Finding a crystal with a chosen surface energy among films with (11-20) faces that contain ruthenium

We search 11 films with (11-20) faces that contain ruthenium for a surface energy of 3.20 J/m². The tolerance is 0.10 J/m². Candidates are calculated one at a time with SevenNet-l3i5 in SevenNet. Previous calculations already give one property for each candidate. That property is the mean nearest-neighbour distance. The table shows it.

| candidate | crystal structure | film | mean nearest-neighbour distance (Å) |
|---|---|---|---|
| Al4CuRu(11-20) | R-3m | 4.1 Å | 2.4601 |
| TiNbAl2Ru4(11-20) | R-3m | 8.6 Å | 2.5686 |
| MgRuN2(11-20) | R3m | 8.2 Å | 1.8950 |
| PtRu(11-20) | WC type | 5.5 Å | 2.6125 |
| CoRuSi2Sb2(11-20) | R3m | 4.2 Å | 2.3565 |
| Ru(11-20) | hcp | 9.5 Å | 2.6388 |
| IrRu(11-20) | R-3m | 5.4 Å | 2.6511 |
| RuMo(11-20) | WC type | 8.3 Å | 2.6175 |
| Al4CoRu(11-20) | R-3m | 6.1 Å | 2.4133 |
| CoRu(11-20) | R-3m | 7.7 Å | 2.4695 |
| Co3Ru4(11-20) | R-3m | 3.9 Å | 2.3294 |

For films with (11-20) faces that contain ruthenium, mean nearest-neighbour distance and surface energy tend to rise together. A larger mean nearest-neighbour distance mostly means a higher surface energy. This trend steers the search.

1. We start with TiNbAl2Ru4(11-20). The result is 2.18 J/m².
2. Too low. The next choice is IrRu(11-20), whose mean nearest-neighbour distance is larger, at 2.6511 Å. Its result is 3.16 J/m².

That crystal meets the target of 3.20 J/m². The search ends after two runs.